Screening crystals of space group Cm for a target band gap

Aim: find among 14 crystals of space group Cm one whose band gap is 0.466 eV, within 0.060 eV. Candidates are run one by one with PBE in GPAW 26.7.0. Before these calculations, all structures were relaxed with PBEsol.

The mean atomic mass of every candidate is already known and is listed below.

| candidate | mean atomic mass (u) |
|---|---|
| Ge3PbS4 | 69 |
| MgCd2O3 | 50 |
| AlGaIn2S6 | 52 |
| In3CuSn | 105 |
| AlGa2AsP2 | 51 |
| Al6Sb3AsP2 | 55 |
| RbKY2Cd2As4 | 83 |
| Sc3AlB2N6 | 22 |
| Ge3Sn2Te3Se2 | 100 |
| Zn4Be2TeSe3S2 | 59 |
| Ta3Nb2C5 | 79 |
| Ta2VW3C6 | 86 |
| Zn3AlGa2In3O12 | 43 |
| Si4Ge3Pb2C3 | 65 |

As a guide: in earlier results for crystals of space group Cm, a higher mean atomic mass usually came with a smaller band gap.

Starting with AlGa2AsP2: 1.485 eV. As the result is above the target, the next candidate should have a higher mean atomic mass. Ta2VW3C6, at 86 u, comes out at 0.000 eV. By a linear estimate the target sits at a mean atomic mass of about 75 u, so the next candidate is Ta3Nb2C5, with 79 u, the nearest of those left. Result: 0.000 eV. As the result is below the target, the next candidate should have a lower mean atomic mass. Zn4Be2TeSe3S2, at 59 u, comes out at 1.474 eV. A straight line through the last two results puts the target at a mean atomic mass of about 73 u. Of those left, Ge3PbS4 (69 u) is nearest, and it gives 0.509 eV. This is the crystal we were looking for, so the search stops here.